# Matching a target Young's modulus within a set of crystals that contain carbon

Here we search among 15 crystals that contain carbon for a crystal with a Young's modulus of 424 GPa, give or take 10 GPa. Each candidate is calculated separately with PET-OMat-S in UPET.

We can draw on earlier calculations here, since they give the formation energy of every candidate. The table that follows summarizes them.

```
candidate,structure,formation energy (eV/atom)
Cd3Ge3B2C2,P-6m2,0.879
Hf6VSiC4,P-6m2,-0.715
Zr7HfC3N5,Cm,-1.527
SiSnC2,I-42d,0.277
Hf4CN3,Pm-3m,-1.644
Ta4Nb4P3C5,Cm,-0.297
Y2MgC2,P-6m2,0.162
CdGeB2C,Pmn2_1,0.526
WSi3C4,P-43m,0.197
TiTaWC3,I4mm,-0.489
HfTiC2,C2/m,-0.888
Ta2WCN2,Pm,-0.622
Si6GeSn2C3,P1,0.386
NbVC2,Fd-3m,-0.449
HfTi4C2N3,R3m,-1.432
```

To choose among the candidates, we rely on earlier results for crystals that contain carbon. In those, a higher formation energy has mostly been accompanied by a lower Young's modulus.

To get started, we calculate TiTaWC3 and obtain 446 GPa.

This is too high, so we next try a crystal with a higher formation energy: Ta4Nb4P3C5, whose formation energy is -0.297 eV/atom. It gives 214 GPa.

From a linear estimate based on the last two results, the target lies at a formation energy of about -0.471 eV/atom. Among those left, NbVC2 is nearest (-0.449 eV/atom) and gives 427 GPa.

Since this result falls within the tolerance, we have found the crystal that matches 424 GPa, after three runs.